We want the biaxial strain in the (0001) plane at which HfMoSe4 (P-3m1) has a mean nearest-neighbour distance of 2.616 Å, to within 0.001 Å. The runs below use PBE+D3(BJ) in VASP. For this question, the choice is limited to -0.75, 0, +0.75 and +1.5 %, since those are the only settings at which runs are possible.

The first run, at 0 %, gives 2.603 Å.

The current value is too low, and stretching a crystal usually moves its atoms apart. This points to +1.5 % as the next setting. The run gives 2.616 Å. The target is met at +1.5 %, with 2.616 Å.